We look for the share of N replaced by P that brings the lattice parameter b of HfTi3N4 (Pmmm) to 4.6797 Å, to within 0.0200 Å, with PET-OMAD-S calculations run in UPET. You can run the calculation at 0, 6.25, 12.5 and 25 %, but at no other setting.

Starting point: 12.5 %, giving 4.4531 Å. That is too low, and one run does not show which way to go, so a second run follows at 6.25 %: 4.3737 Å. A linear estimate based on the last two runs gives about 30.3 %. The closest setting available is 25 %, with 4.6861 Å. That meets the target 4.6797 Å within the tolerance. Search complete after three runs.